Among 13 crystals of four elements, we look for one with an elastic constant C33 of 357.85 GPa, to within 10.00 GPa. Each candidate is calculated in turn with MACE-MPA-0+D3(BJ), using MACE 0.3.16. The following table lists the formation energy for each candidate, taken from earlier calculations.

| candidate | structure | formation energy (eV/atom) |
|---|---|---|
| HfTiPb2O6 | P4mm | -2.650 |
| LaYAl2O6 | P4/mmm | -3.516 |
| Sr2HfPbO6 | P4/m | -2.783 |
| YGaIn2O6 | R3 | -2.328 |
| YGaPbO4 | I4mm | -2.345 |
| HfZn2SnO6 | R3 | -2.301 |
| Mg2Pb3SeS4 | R3m | -0.928 |
| LaTi2AgO6 | P4/mmm | -2.931 |
| HfTiGe2O8 | I-4 | -2.643 |
| La2Ag2Ge3O10 | I4/mmm | -2.098 |
| InSbTe2Se | R3m | -0.277 |
| ScAl2GaN4 | P4mm | -1.173 |
| Sc2CdSnO6 | P-3m1 | -2.480 |

For crystals of four elements, earlier results suggest that where the formation energy is higher, the elastic constant C33 is mostly lower. That points us toward the next candidate. The first candidate is YGaPbO4, and its elastic constant C33 comes out as 153.37 GPa. The value falls short, so we go to LaYAl2O6, whose formation energy of -3.516 eV/atom is lower. We obtain 353.65 GPa. The search is complete after two runs, since this crystal meets the requirement.